Our target is a band gap of 2.35 eV for AlGaIn2O6 (P-6m2), within 0.02 eV, and the setting to vary is the biaxial strain in the (11-20) plane. Each run is an rSCAN calculation in VASP. The crystal structures had already been relaxed with PBEsol before these calculations were made. Any answer has to come from a short list, since runs are available at -2, -1, 0, +1 and +2 % and nowhere in between.

We begin at 0 %, which yields 2.45 eV.

Too high, then. Since one result says nothing about the direction of change, a further run follows at +2 %, producing 2.25 eV.

A straight line through the last two runs reaches the target at about +1.0 %. The nearest available setting is +1 %, which gives 2.36 eV.

That is within the tolerance, so the search stops here.